## The biaxial strain in its plane at which GaIn5Te2Se4 (single layer) reaches a target film height

We look for the biaxial strain in its plane that brings the film height of GaIn5Te2Se4 (single layer) to 5.728 Å within 0.020 Å, using PET-OMat-S in UPET 0.3.1. Runs are possible at -3, -1.5, 0, +1.5 and +3 %, and at no other setting.

We start at +3 % and obtain 5.429 Å. We start at the end of the available settings, and the value comes out too low. The remaining settings all lie on one side, so we take +1.5 % next and find 5.498 Å. The last two runs, joined by a straight line, reach the target near -3.5 %. The run at -3 %, the nearest setting, returns 5.734 Å. That is close enough to the target 5.728 Å, and the search ends. It takes three runs in total.